To find the pressure that gives Si3N4 (P6_3/m) a minimum direct gap of 4.415 eV within 0.005 eV, I ran PBEsol calculations in Quantum ESPRESSO. Runs are possible only at 0, 2.5, 5 and 7.5 GPa.

Run one, at 0 GPa: 4.379 eV. With the first run at the limit of the range giving a value that was too low, every remaining setting lies on one side of it. Next in line was 5 GPa, which gave 4.446 eV. A linear estimate through the last two runs gives about 2.7 GPa. 2.5 GPa is the nearest setting there, with 4.414 eV. This lies within the tolerance of the target, which ends the search.